### Screening films with (110) faces that contain tellurium for a particular electron affinity

Here, 10 films with (110) faces that contain tellurium are candidates for an electron affinity of 3.226 eV, with a tolerance of 0.030 eV. Their electron affinities are calculated singly with HSE06, run in VASP 6.6.1, until one fits. The geometries were not optimised in these calculations but taken from an earlier relaxation with PBE. Previous calculations have established the band gap of all the candidates, which are summarised in the table below.

| candidate | crystal structure | film | band gap (eV) |
|---|---|---|---|
| LiInTe2(110) | I-42d | 6.9 Å | 2.43 |
| Ga2Ag2TeS3(110) | – | 8 Å, Te at the surface | 2.62 |
| ZnTe(110) | zinc blende | 10.9 Å | 2.50 |
| CdTe(110) | zinc blende | 4.7 Å | 2.71 |
| Ba2Te3(110) | I4_1md | 7.0 Å | 1.38 |
| Si7Te2S12(110) | – | 14 Å, Te at the surface | 2.50 |
| HfSiTe4(110) | Cmc2_1 | 7.6 Å | 0.89 |
| MgTe(110) | zinc blende | 16.1 Å | 3.21 |
| AlCuTe2(110) | I-42d | 10.8 Å | 1.69 |
| Sn4PbTe5(110) | I4/mmm | 12.9 Å | 0.96 |

Previous results for films with (110) faces that contain tellurium reveal that the band gap and the electron affinity tend to move in opposite directions, those with a larger band gap mostly having a smaller electron affinity. This helps to narrow the search.

The first candidate is Sn4PbTe5(110), whose electron affinity comes out as 3.419 eV. With the value above the target, Ba2Te3(110) is chosen for its larger band gap of 1.38 eV. Its result is 3.209 eV. With this value close to 3.226 eV, the search has found its crystal after two runs.